The task is to find the pressure that brings the band gap of SrTiO3 (cubic perovskite) to 1.95 eV, within 0.01 eV, using PBE in VASP. Here the choice is fixed in advance: a run is possible at 0, 4, 8, 12 and 16 GPa and at no other setting.

Our first run is at 0 GPa, and it returns 1.80 eV.

Look at where we started: an end of the range, and the value was already too low. Only one direction is left, so we go to 8 GPa, which gives 1.88 eV.

A linear estimate from the last two runs points to about 15.0 GPa. Taking the nearest available setting, 16 GPa, we get 1.95 eV.

Here the result is inside the tolerance, and the search is done after three runs.